The question was at which biaxial strain in the (001) plane the volume per atom of Ti2CS2 (I4/mmm) came to 16.341 Å³, within 0.010 Å³. This was answered by PBE+D3(BJ) calculations in GPAW 26.7.0. We could run the calculations at -1, -0.5, 0, +0.5 and +1 %, and at no other settings.

The first run, at 0 %, gave 16.486 Å³.

Since the value was too high and stretching a crystal usually gives it more volume, the setting was moved to -1 %. That run gave 16.337 Å³. The search ended here, since the result was inside the tolerance. Total: two runs.